### Finding the biaxial strain in its plane that gives Zr4Se7S (single layer) the wanted film height

Question: at which biaxial strain in its plane does Zr4Se7S (single layer) reach a film height of 3.251 Å, to within 0.009 Å? The answer comes from r2SCAN calculations run in the unnamed code. Runs exist for -1.5, 0, +1.5 and +3 % and for no other settings.

Starting at 0 %, we get 3.189 Å. That is too low, and one run doesn't show which way to go, so a second run follows at −1.5 %. It gives 3.247 Å. It is within the tolerance, so the search is done after two runs.